The goal is a density of 5.081 g/cm³ for SiGeO4 (Cmmm), with a tolerance of 0.010 g/cm³. We vary the biaxial strain in the (001) plane and calculate each case with rigid-ion Morse in LAMMPS. Only a fixed set of settings can be run: 0, +1, +2 and +3 %.

A first calculation at +3 % gives 4.940 g/cm³.

Here the result is too low. Since stretching a crystal usually lowers its density, we can tell where to look rather than guess. The next run uses +1 %, and it yields 5.075 g/cm³. This meets the target of 5.081 g/cm³ within the tolerance. The search took two runs.